From 11 crystals of three elements, a crystal with a formation energy of -0.361 eV/atom, within 0.030 eV/atom, was sought. Each candidate was calculated individually with PBE+D3(BJ) in GPAW 26.7.0. Values of the volume per atom from earlier calculations are given for all candidates in the table that follows.

```
candidate         volume per atom (Å³)
HfMoTe4 (Pmn2_1)                 25.63
Bi2TeSe2 (C2/m)                  29.91
PtSn3S8 (C2/m)                   21.31
Bi3SbSe6 (R-3m)                  27.60
TaW3S8 (Pmm2)                    17.65
TiIN (Pmmn)                      20.42
Hg2SeS (R3m)                     27.78
HfMoSe4 (P2/m)                   21.16
ZrPtSe4 (P-3m1)                  22.17
TiPtSe4 (C2/m)                   20.74
NiPtS2 (R3m)                     15.79
```

Earlier results for crystals of three elements showed that those with a larger volume per atom mostly had a higher formation energy. This guided the choice of candidates.

The initial candidate, HfMoTe4, gave a formation energy of -0.419 eV/atom. As the last result was too low, the search moved to a larger volume per atom and took Bi3SbSe6 (27.60 Å³), giving -0.364 eV/atom. This crystal was therefore the one sought, and the search ended.